The aim is to find the pressure that brings the volume per atom of FeS2 (Pa-3) to 11.48 Å³, within 0.09 Å³. We answer this with PBE in the unnamed code. The available settings are limited to -2, -1, 0, 0.9, 2.1, 4.5, 15, 22.5 and 30 GPa.

At 0.9 GPa, the first calculation yields 13.07 Å³. So far the result is too high. From physics, pressure lowers the volume per atom. This points to 15 GPa, and the run gives 12.15 Å³. A straight line through the last two runs reaches the target at about 25.27 GPa. The nearest available setting is 22.5 GPa, which gives 11.77 Å³. The last two runs define a straight line that meets the target at about 28.22 GPa. We therefore calculate at 30 GPa, the nearest option, which gives 11.45 Å³. The search therefore ends after four runs, since the result falls within the tolerance.